### Picking a crystal from the crystals that contain selenium by its minimum direct gap

Target: a minimum direct gap of 0.7 eV, within 0.1 eV, among 11 crystals that contain selenium. Calculations are rev-vdW-DF2 in Quantum ESPRESSO, one candidate per run. From earlier calculations I already have the volume per atom of each candidate:

| candidate | volume per atom (Å³) |
|---|---|
| Ba2Bi2Se5 (P-3m1) | 31.961 |
| HfSe2 (R-3m) | 25.807 |
| TiSn3Se5S3 (P3m1) | 24.195 |
| Sn2TeSe (P2_1/m) | 29.770 |
| Ga2TeSe (P3m1) | 27.771 |
| Zr2Sn3Se5S5 (P3m1) | 24.487 |
| Bi2Se3 (R-3m) | 28.995 |
| Mo4Se7S (R3m) | 20.274 |
| SnPbTeSe (R3m) | 30.758 |
| Mo4Te5Se3 (P3m1) | 23.578 |
| WSeS (R3m) | 19.339 |

From what I have seen before for crystals that contain selenium, the minimum direct gap tends to fall as the volume per atom rises. I pick candidates on that basis. I started with Sn2TeSe and got 0.5 eV. To bring the value up I chose Ga2TeSe, whose volume per atom of 27.771 Å³ is smaller. Its result is 0.2 eV. I expected Ga2TeSe to come closer, but it moved away. The volume per atom does not tell the whole story. To bring the value up I chose TiSn3Se5S3, whose volume per atom of 24.195 Å³ is smaller. Its result is 0.4 eV. Below target. Next candidate: Mo4Se7S, volume per atom 20.274 Å³, which is smaller. It gives 1.3 eV. The last two results point, along a straight line, to a volume per atom near 22.888 Å³. I ran Mo4Te5Se3, whose volume per atom is 23.578 Å³, and got 0.8 eV. This is within tolerance, so the search ends here after five runs.